This section looks for a band gap of 3.22 eV among 11 crystals that contain aluminium, with a tolerance of 0.08 eV. Calculations use TPSSh in VASP 6.6.1 and are done one by one. The crystal structures were relaxed beforehand with r2SCAN.

The mean atomic mass of each candidate is already known. It is listed below.

| candidate | mean atomic mass (u) |
|---|---|
| AlGa2As2P (P3m1) | 58 |
| AlN (wurtzite) | 20 |
| Ca2AlAgS4 (I-42m) | 43 |
| Al5InP6 (P3m1) | 36 |
| AlGa2Sb2P (P3m1) | 73 |
| AlIn2Cu3O6 (C2/m) | 45 |
| Al5InSb6 (P3m1) | 82 |
| Al5InN6 (P3m1) | 28 |
| Mg2AlAgS4 (I-42m) | 39 |
| CaMgAlAgS4 (I-4) | 41 |
| Al5InAs6 (P3m1) | 58 |

Earlier data on crystals that contain aluminium show a trend. A higher mean atomic mass mostly comes with a smaller band gap. A first calculation on CaMgAlAgS4 gives 3.08 eV. The value is below the target, so we pick a lower mean atomic mass. Mg2AlAgS4 has 39 u and gives 3.27 eV. This is the crystal sought. The search ends after two runs.